The goal is a volume per atom of 19.282 Å³, within 0.040 Å³, for Ag3Sn (Pmmn), and the setting we vary is the biaxial strain in the (100) plane. All runs use HSE06 in the unnamed plane-wave code. The calculations can only be carried out at -2, -1, 0, +1 and +2 %, so the answer has to come from among these settings.

The first run, at 0 %, gives 19.071 Å³. Our current value is too low. Physics points the way here: stretching a crystal usually gives it more volume. Following that, we moved to +2 % and obtained 19.497 Å³. The linear estimate from the last two runs is about +1.0 %. The closest setting we can use is +1 %, which yields 19.288 Å³. The result is within the tolerance, which completes the search after three runs.